To find which of 15 crystals that contain indium reaches a shear modulus of 135 GPa (within 5 GPa), candidates were run one by one with PET-MAD-S 1.6 in UPET. For each candidate, the formation energy is already known from earlier calculations:

```
candidate           formation energy (eV/atom)
LiTa2InN4 (I-4m2)                        −0.79
InSb (wurtzite)                          −0.23
Ga2In4Sb3P3 (C2)                         −0.28
AlIn2Bi3 (P3m1)                          −0.05
Zn2GaIn3Te8 (C2)                         −0.51
AlGaInN3 (I4mm)                          −0.42
YSc4InN6 (P2/m)                          −1.78
InB3Sb4 (P-43m)                           0.44
InAg7Au2Sn2 (Amm2)                        0.07
In3P2N (P3m1)                            −0.14
Al3Ga2InPN5 (Cm)                         −0.75
Al5InN6 (P4/mmm)                         −1.10
In2Cu2SeS3 (C2)                          −0.63
In2Cu2Te3S (C2)                          −0.42
In2Cu2TeSe2S (C2)                        −0.52
```

For crystals that contain indium, earlier results link a higher formation energy to a lower shear modulus in most cases. The choice of candidates follows that trend.

In2Cu2Te3S was calculated first and gives 20 GPa. The value is below target. A lower formation energy should help, so YSc4InN6 (formation energy −1.78 eV/atom) was run next and gives 134 GPa. This is the crystal the search was looking for, so it ends here.